The aim is to find the thickness of a film with (100) faces at which Al2O3 (C2/m) has an ionisation energy of 7.03 eV, to within 0.01 eV. Calculations use LDA in Quantum ESPRESSO. We can run the calculation at 5.7, 11.4, 17 and 22.7 Å, but not at any other setting.

We start at 5.7 Å and obtain 7.29 eV. Run one was made at the edge of the available settings. Its value was too high, which leaves settings on one side only. Setting 17 Å comes next and gives 7.08 eV.

Right direction, not far enough: we move on to 22.7 Å and obtain 7.03 eV. With this, the target is met and the search is complete.